The question was at which biaxial strain in the (11-20) plane the in-plane stress of Zr3CN2 (P-3m1) reaches 6.349 GPa, to within 0.700 GPa. I've tried to answer it with PET-OMat-S calculations in UPET. The calculations can only be run at -1.5, -0.75, +0.75 and +1.5 %.

To begin with I did a run at -0.75 % and got -3.521 GPa. So far the value had come out too low. As more stretching needs more tensile stress, the sensible next step was +0.75 %, and that run gave 3.331 GPa. Going by a straight line through the two most recent runs, the target should lie near +1.41 %. I used the nearest available setting, +1.5 %, which gave 6.580 GPa. That falls within the tolerance, so no further runs were needed.

The table below gathers all of those runs, in the order they were made.

```
strain (%)  in-plane stress (GPa)
-0.75                      -3.521
0.75                        3.331
1.5                         6.580
```